Which of 13 crystals that contain nitrogen has a density of 3.959 g/cm³, within 0.400 g/cm³? The density is calculated for one candidate at a time with SevenNet-0 in SevenNet 0.13.0.

For all candidates the mean atomic mass is known in advance.

```
candidate,mean atomic mass (u)
Hf2CN (P4/mmm),96
AlIn2N3 (Cm),50
AlGa2InPN3 (Pm),44
Al3GaIn2P3N3 (Cm),43
Sc4InN5 (R-3m),36
AlBN2 (R3m),16
ScBN2 (Amm2),21
ZrTi2NbN4 (P4/mmm),42
Sc2Ga2InN5 (Imm2),41
YSc4N5 (Immm),34
Ta2W2CN3 (Imm2),98
Ti4NbN5 (Immm),35
GaAlN2 (R-3m),31
```

Earlier results for crystals that contain nitrogen show that a higher mean atomic mass mostly goes with a higher density. This guides the choice among the candidates.

The search starts with Sc2Ga2InN5, whose density is 6.163 g/cm³.

Since this exceeds the target, the search moves to a lower mean atomic mass. ScBN2 has 21 u and gives 3.602 g/cm³.

This is the crystal that was sought. The search ends.